Finding the pressure that gives Sr2TiSnO6 (P4/mmm) a target lattice parameter a

At what pressure does the lattice parameter a of Sr2TiSnO6 (P4/mmm) come to 5.618 Å, within 0.004 Å? To find out, we ran WC calculations in SIESTA at several settings. The settings open to us are 0, 2, 4 and 8 GPa, and no runs are possible in between.

The first run, at 4 GPa, gives 5.599 Å.

Our current value is too low. Physics points the way here: pressure usually shortens the lattice parameters. Following that, we moved to 0 GPa and obtained 5.640 Å.

A straight line through the last two runs reaches the target at about 2.1 GPa. The nearest available setting is 2 GPa, and it gives 5.619 Å.

This lies within the tolerance of the target, so the search ends here, after three runs.